**Finding the strain along [1-100] under uniaxial stress that gives ZrWC2 (P-6m2) its target volume per atom**

At which strain along [1-100] under uniaxial stress does the volume per atom of ZrWC2 (P-6m2) hit 11.957 Å³, within 0.009 Å³? We find out by running SevenNet-0 calculations in SevenNet. We can run the calculations at -1.2, 0, +1.2 and +2.4 % and at no other settings.

First up is 0 %, giving 11.895 Å³.

So far the result is too low. We know that stretching a crystal usually gives it more volume, so that points to +1.2 % as the next setting. It gives 11.957 Å³.

The search ends here, since this is within the tolerance. Total: two runs.